## Ba2HfTiO6 (P4/mmm): search over biaxial strain in the (100) plane for a target in-plane stress

I want to find the biaxial strain in the (100) plane at which the in-plane stress of Ba2HfTiO6 (P4/mmm) reaches 10.84 GPa, within 1.00 GPa, using LDA calculations in VASP. For this, I am restricted to runs at -3, -1.5, +1.5 and +3 %.

Starting at -1.5 %, I get -6.17 GPa.

So far the result is too low. I know that more stretching needs more tensile stress, so the next setting to try was +1.5 %. It gave 5.43 GPa.

Drawing a straight line through the last two points puts the target near +2.9 %. At +3 %, the nearest available, the result is 10.20 GPa.

Close enough to 10.84 GPa. Search done.